### Solution: tuning the mean nearest-neighbour distance of AlCuAg (P3m1) through the pressure

The task is to find the pressure that brings the mean nearest-neighbour distance of AlCuAg (P3m1) to 2.6193 Å within 0.0030 Å. I use PET-OMat-S in UPET for each run. The settings available to me are 0, 3, 6 and 9 GPa, and nothing in between.

My first calculation is at 9 GPa, and the result is 2.5619 Å.
The result is too low. I know that pressure usually brings the atoms closer together, so the next setting is 3 GPa. It gives 2.5978 Å.
A straight line through the last two runs reaches the target at about -0.6 GPa. The nearest available setting is 0 GPa, which gives 2.6195 Å.
This is within the tolerance, so the search ends here after three runs.